This search goes through 16 crystals that contain bismuth to find one with an effective electron mass of 0.66 mₑ, within 0.02 mₑ. Candidates are calculated one by one with r2SCAN+D3(BJ), using VASP.

The table below lists the minimum direct gap for each candidate. These values come from earlier calculations.

| candidate | structure | minimum direct gap (eV) |
|---|---|---|
| Bi3SbTe5S | Cm | 0.48 |
| Ge3Bi2O9 | P6_3/m | 3.60 |
| BiSCl | Pnma | 2.26 |
| BiAsTeSe2 | R3m | 0.67 |
| Bi2As4Te8Se | Cm | 0.50 |
| Cs2AgBiBr6 | Fm-3m | 2.68 |
| TaBiC2 | P6_3mc | 1.66 |
| BiCl | C2/m | 0.82 |
| BiSbTeSe2 | P2/m | 0.74 |
| BiBr3 | P2_1/c | 3.08 |
| Bi3SbTe6 | Pm | 0.59 |
| Bi2BrClO2 | P4mm | 3.09 |
| KBiO2 | R-3m | 2.08 |
| Na2La2BiCl5 | I4/mmm | 0.30 |
| BiSbSe3 | R3m | 0.38 |
| BiTeCl | P6_3mc | 1.54 |

Earlier results for crystals that contain bismuth show that those with a larger minimum direct gap mostly have a larger effective electron mass. This rule guides the choice of the next candidate.

Starting with KBiO2, we obtain 0.36 mₑ. To raise the result, we choose a larger minimum direct gap. The candidate Ge3Bi2O9 (3.60 eV) gives 0.86 mₑ. Linear estimate from the last two results: minimum direct gap about 2.99 eV. The nearest remaining candidate, BiBr3 at 3.08 eV, gives 0.67 mₑ. The value is within the tolerance. This crystal is therefore the one sought, and the search ends after three runs.